The aim is the biaxial strain in the (001) plane at which TaO2 (rutile) has a density of 9.715 g/cm³ (tolerance 0.008 g/cm³). Runs were done with PBE in VASP 6.6.1. Only -0.5, 0, +0.5 and +1 % can be run, and nothing in between.

At 0 % the result is 9.822 g/cm³. Current result: too high. Stretching a crystal usually lowers its density, so the correction points one way, and +1 % is the next run. It gives 9.717 g/cm³. This meets the target within the tolerance. Total: two runs.